This section describes a search among 12 sheets that contain selenium for an electron affinity of 5.48 eV (tolerance 0.06 eV). Candidates were calculated sequentially with PBE+D3 in PySCF 2.15.1. The structures employed here were taken from earlier relaxations performed with PBE+D3(BJ).

Each candidate's band gap is already known from earlier calculations, and the values are tabulated as follows.

<table>
<tr><th>candidate</th><th>form</th><th>band gap (eV)</th></tr>
<tr><td>Ga2TeSe</td><td>2 layers</td><td>1.00</td></tr>
<tr><td>Sb4Se3S3</td><td>2 layers</td><td>0.91</td></tr>
<tr><td>Sb2Te2Se</td><td>2 layers</td><td>0.42</td></tr>
<tr><td>InSe</td><td>turned 180°, Se over a hollow</td><td>0.99</td></tr>
<tr><td>GaInSeS</td><td>2 layers</td><td>1.14</td></tr>
<tr><td>Bi2Se3</td><td>2 layers</td><td>0.52</td></tr>
<tr><td>GeSn2Se6</td><td>2 layers</td><td>0.26</td></tr>
<tr><td>GaSe</td><td>2 layers</td><td>1.46</td></tr>
<tr><td>Sb4Te3Se3</td><td>2 layers</td><td>0.28</td></tr>
<tr><td>HgSnSe2</td><td>2 layers</td><td>0.86</td></tr>
<tr><td>BiSbTeSe2</td><td>turned 180°, Se over Se</td><td>0.73</td></tr>
<tr><td>SnSe2</td><td>2 layers</td><td>0.65</td></tr>
</table>

Earlier results for sheets that contain selenium show that those with a larger band gap mostly have a smaller electron affinity, and this trend was used to guide the choice of candidates.

The first calculation, for Sb4Se3S3, yields an electron affinity of 4.22 eV.

This is too low, so a crystal with a smaller band gap was chosen next: GeSn2Se6, with a band gap of 0.26 eV. It gives 5.52 eV.

Its value matches the target of 5.48 eV within the tolerance, so this is the crystal being looked for.